Search for the biaxial strain in the (001) plane that gives Hf3Te2 (I4/mmm) a target density of states near the Fermi level

For Hf3Te2 (I4/mmm), the biaxial strain in the (001) plane is varied until the density of states near the Fermi level equals 0.31 states/eV per atom within 0.01 states/eV per atom. All runs use TASK in VASP. The geometries used here come from an earlier relaxation with r2SCAN+D3(BJ). Runs can be performed at the following settings only: -1.2, 0, +1.2 and +2.4 %.

The search begins at +2.4 %, which gives 0.41 states/eV per atom. An extreme setting was used first and produced a result above the target. Only one side of the range is left to search. 0 % gave 0.33 states/eV per atom. The last change moved toward the target without reaching it. At -1.2 %, further along, 0.30 states/eV per atom is obtained. The target of 0.31 states/eV per atom is met within the tolerance. The search is complete after three runs. Interpolation between runs puts exactly 0.31 states/eV per atom at about -0.80 %.